### Using the biaxial strain in the (001) plane to reach a given density for LuIr (CsCl type)

For LuIr (CsCl type), which biaxial strain in the (001) plane gives a density of 16.384 g/cm³, to within 0.020 g/cm³? Calculations with r2SCAN, run in VASP, will tell us. Calculations can only be run at the following settings: -0.5, 0, +0.5 and +1 %.

The first run, at −0.5 %, gives 16.427 g/cm³. At this stage the value is too high. We know that stretching a crystal usually lowers its density, so we move to +0.5 % and obtain 16.233 g/cm³. Between −0.5 % and +0.5 % lies the target, so we run at 0 % and get 16.330 g/cm³. Neither −0.5 % nor 0 % gives a result within the tolerance, even though the target of 16.384 g/cm³ lies between them and they are adjacent settings. The closest result is that of −0.5 %, namely 16.427 g/cm³, and a linear estimate places the target at about −0.28 %.